## SrCaTi2O6 (P4mm): the biaxial strain in the (001) plane required for a specified minimum direct gap

The question addressed here was at which biaxial strain in the (001) plane the minimum direct gap of SrCaTi2O6 (P4mm) would equal 2.215 eV to within 0.020 eV. It was answered with PBE calculations in VASP. The grid of settings comprised -3, -1.5, 0, +1.5 and +3 % only.

A first calculation was made at 0 % and gave 2.456 eV.

Since the value was above the target and one run gave no indication of direction, a second calculation was performed at +1.5 %, yielding 2.368 eV.

From the last two points, a linear estimate put the target at roughly +4.1 %. The closest setting, +3 %, was used next and gave 2.224 eV.

With this result inside the tolerance, the search ended.